In this example we search 11 crystals that contain ruthenium for one with a c-axis phonon-limited resistivity at 300 K of 83 μΩ cm, within 2 μΩ cm. Each candidate's c-axis phonon-limited resistivity at 300 K is calculated in turn with PBEsol in the unnamed code. Earlier calculations give the Drude plasma energy for every candidate, as shown here.

| candidate | structure | Drude plasma energy (eV) |
|---|---|---|
| AlCu2Ru | P-3m1 | 5.7 |
| NiRu | P4/mmm | 7.5 |
| Nb2CuRu | I4/mmm | 5.8 |
| Ta3Ru2W | P4/mmm | 3.9 |
| RhRu5 | P-6m2 | 7.9 |
| CuPtIrRu | P4mm | 5.9 |
| Ta2CuRu | I4/mmm | 5.7 |
| AlRu2Si | P4/mmm | 6.6 |
| AgRu3 | I4/mmm | 6.2 |
| Al2CuRu | P4/mmm | 5.6 |
| AlRu | WC type | 7.2 |

Earlier results for crystals that contain ruthenium show that those with a higher Drude plasma energy mostly have a lower c-axis phonon-limited resistivity at 300 K. We use this to guide our choice.

Our first calculation is for AgRu3, and it gives 56 μΩ cm.

Since the value is too low, we look for a lower Drude plasma energy. Al2CuRu has 5.6 eV, and its result is 11 μΩ cm.

With Al2CuRu, we have moved away from the target despite the rule of thumb. The Drude plasma energy alone does not decide the result, and we carry on searching. Since the value is too low, we look for a lower Drude plasma energy. Ta3Ru2W has 3.9 eV, and its result is 82 μΩ cm.

This is close enough, so this crystal is our answer after three runs.